**A wanted density for Cu2O (Pn-3m) by adjusting the share of Cu replaced by Ag**

Sought: the share of Cu replaced by Ag that brings the density of Cu2O (Pn-3m) to 5.945 g/cm³, within 0.050 g/cm³. Each run uses PBE in VASP. Runs are restricted to 0, 25, 50, 75 and 100 %, and the search is confined to these settings.

First, 50 %: the run gives 6.550 g/cm³. Since the result is too high and a single run says nothing about direction, 0 % is tried next. The result is 5.942 g/cm³. This is within the tolerance. The search is complete after two runs.